Task: find which of 15 crystals that contain tellurium has a volume per atom of 27.6 Å³, within 0.5 Å³. The volume per atom is calculated for one candidate at a time with PBEsol in VASP 6.6.1. Each candidate is listed with its known mean atomic mass:

| candidate | mean atomic mass (u) |
|---|---|
| Mg4TeSeS2 (Imma) | 46 |
| Mg2AsTe2 (P6_3/mmc) | 76 |
| MgZnCdTeSe2 (Cmc2_1) | 81 |
| BaZrTe3 (P6_3/mmc) | 122 |
| Hg5Te2Se2S (Imm2) | 145 |
| In3SbTe5Se (Cm) | 118 |
| Pb6TeSe2S3 (C2/m) | 135 |
| Bi4TeSe (P-3m1) | 174 |
| CdHg4Te4Se (P1) | 150 |
| Pt3SnTe8 (C2/m) | 144 |
| TaCu3TeSe3 (R3m) | 92 |
| K3NaIn4Te8 (P422) | 101 |
| Mg5TeSeS3 (Cm) | 42 |
| NbTeO (Pmn2_1) | 79 |
| HgCdTe2 (Cm) | 142 |

The choice is guided by earlier results for crystals that contain tellurium: a higher mean atomic mass there mostly comes with a larger volume per atom.

First, K3NaIn4Te8 is calculated. Its volume per atom is 32.5 Å³. This is too high, so the next candidate has a lower mean atomic mass: Mg2AsTe2, with 76 u. It gives 24.7 Å³. The linear estimate from the last two results is a mean atomic mass of about 85 u. The closest candidate left is MgZnCdTeSe2, at 81 u, which gives 27.4 Å³. This crystal is the match, found after three runs.